The question is at what pressure the lattice parameter c of NaScO2 (R-3m) reaches 16.11 Å, to within 0.03 Å. It is answered by calculations with WC in GPAW 26.7.0. Runs can only be done at 0, 2, 4 and 8 GPa. Nothing in between is available.

Starting at 0 GPa, the result is 16.25 Å.

Because pressure usually shortens the lattice parameters, and the current value is too high, 2 GPa is the setting to try next. It gives 16.11 Å.

That is within the tolerance of the target, so the search stops here after two runs.